## Tuning the volume per atom of ZrHfCl8 (P2) by biaxial strain in the (001) plane

We determine the biaxial strain in the (001) plane at which the volume per atom of ZrHfCl8 (P2) reaches 26.73 Å³, within 0.10 Å³, using PBE+D3(BJ) calculations in VASP 6.6.1. Calculations are available only at -1.5, 0, +1.5 and +3 %.

At 0 %, the first calculation yields 27.42 Å³.

It is known that stretching a crystal usually gives it more volume. As the result was too high, the search moved to -1.5 % and obtained 26.76 Å³. This value falls within the tolerance, and no further runs are needed.